The aim here is to find the biaxial strain in the (100) plane at which TiVO4 (Cmmm) attains a volume per atom of 10.039 Å³, to within 0.020 Å³. The answer comes from calculations with PBEsol, run in VASP. Calculations are available only at the following settings: -2.4, -1.6, -0.8 and 0 %.

A first calculation at -1.6 % yields 9.779 Å³.

It is well established that stretching a crystal usually gives it more volume. As the current result was too low, the setting 0 % was the sensible next choice, and it returned 10.040 Å³.

This meets the target within the tolerance, and two runs were needed in all.